# Screening of crystals of space group I-42d by band gap

A band gap of 0.79 eV, within 0.10 eV, is the target of this search among 11 crystals of space group I-42d. For each candidate, the band gap is obtained from a separate HSE06 calculation in VASP. The crystal structures used here had been relaxed beforehand with r2SCAN.

Known values of the mean atomic mass for the candidates are collected in the table below.

| candidate | mean atomic mass (u) |
|---|---|
| CuInS2 | 60.6 |
| ScCuS2 | 43.2 |
| AgGaS2 | 60.4 |
| CaLa2S4 | 63.7 |
| SiSnP2 | 52.2 |
| CdSiAs2 | 72.6 |
| AuBS2 | 68.0 |
| LiBS2 | 20.5 |
| ZnBeS2 | 34.6 |
| GaInAs2 | 83.6 |
| InAuS2 | 94.0 |

Earlier results for crystals of space group I-42d show that those with a higher mean atomic mass mostly have a smaller band gap. This is used to guide the choice of candidates.

The calculation of CaLa2S4 is carried out first and gives 3.08 eV.

This result is above the target, so a crystal with a higher mean atomic mass is taken next: InAuS2, whose mean atomic mass is 94.0 u. It gives 0.33 eV.

Drawing a straight line through the last two points, the target should sit near a mean atomic mass of 88.9 u. GaInAs2 is nearest among those left, with 83.6 u, and comes out at 0.81 eV.

This crystal is therefore accepted as the one looked for, and the search is concluded.